The goal here is to find, among 13 crystals of space group Imm2, a crystal with a band gap of 3.18 eV, within 0.20 eV. Each candidate is calculated separately with PBEsol in VASP.

The following table shows the known mean atomic mass of each candidate.

| candidate | mean atomic mass (u) |
|---|---|
| InP | 72.90 |
| AlAs | 50.95 |
| HgSb | 161.18 |
| MoBi | 152.47 |
| GaSb | 95.74 |
| RbBr | 82.69 |
| ReSb | 153.99 |
| LuAg3P2 | 93.42 |
| BP | 20.89 |
| AuAs | 135.95 |
| NaH | 12.00 |
| GaAs | 72.32 |
| AgI | 117.39 |

In earlier results for crystals of space group Imm2, the mean atomic mass and the band gap mostly move in opposite directions, so a higher mean atomic mass points to a smaller band gap. This guides the choice.

For GaAs, the first candidate, the calculated band gap is 0.37 eV. That is too low. Moving to a lower mean atomic mass, we take BP, whose mean atomic mass is 20.89 u. Its result is 0.70 eV. Too low. The next choice is NaH, with a lower mean atomic mass of 12.00 u, and it yields 3.83 eV. The search ends without finding the crystal. As the rule guiding the search and the results so far suggest, its mean atomic mass should be between 12.00 u and 20.89 u. No candidate that has not yet been tried lies in this interval. Of the crystals computed, NaH gave the closest value, 3.83 eV.